The question is at which pressure the lattice parameter c of BaSrZr2S6 (P-6m2) reaches 6.18 Å, within 0.01 Å. Calculations with PET-OMat-S in UPET answer it. Calculations are available only at 0, 0.5, 1 and 2 GPa, so the answer must be chosen from these settings.

The first run, at 0 GPa, gives 6.21 Å. Because pressure usually shortens the lattice parameters, a value that is too high calls for a move to 1 GPa. That setting gives 6.15 Å. A straight line through the two latest results gives about 0.50 GPa for the target. The nearest available setting, 0.5 GPa, yields 6.18 Å. At 0.5 GPa, the result of 6.18 Å is close enough to 6.18 Å. In total the search took three runs.

For reference, the runs described above are listed below in the order of execution.

```
pressure (GPa)  c (Å)
0                6.21
1                6.15
0.5              6.18
```